### Search among crystals of four elements for a target density

The question is which of 11 crystals of four elements has a density of 5.077 g/cm³, within 0.200 g/cm³. The density is calculated with PBEsol in VASP, one candidate at a time.

The table lists the known mean atomic mass of each candidate.

| candidate | mean atomic mass (u) |
|---|---|
| AlGa2As2P (P3m1) | 58 |
| Ga3In2TlSb6 (Pmm2) | 114 |
| InBi3Se2O4 (Amm2) | 96 |
| MnH4Br2O2 (C2/m) | 28 |
| Mg2AlAgSe4 (I-42m) | 62 |
| Ge4SnTe4Se (R3m) | 100 |
| HfTi2Pb3O9 (P4mm) | 69 |
| CoCu2GeTe4 (I-42m) | 96 |
| AlGaIn2As4 (Pm) | 78 |
| Al3Ga3Sb5P (Cm) | 77 |
| Cs4CaPb3Br12 (Im-3m) | 108 |

Among crystals of four elements, a higher mean atomic mass mostly goes with a higher density. Earlier results show this. The search uses it as a guide. The first candidate is Ga3In2TlSb6. Its density comes out as 5.969 g/cm³. Too high. The next pick is Ge4SnTe4Se, whose mean atomic mass is lower, at 100 u. It gives 6.323 g/cm³. Ge4SnTe4Se did not bring the result closer. The mean atomic mass is only a rough guide. Since the value is too high, AlGaIn2As4 follows. Its mean atomic mass of 78 u is lower. The calculation gives 5.126 g/cm³. Its value meets the target of 5.077 g/cm³ within the tolerance. The search stops with this crystal.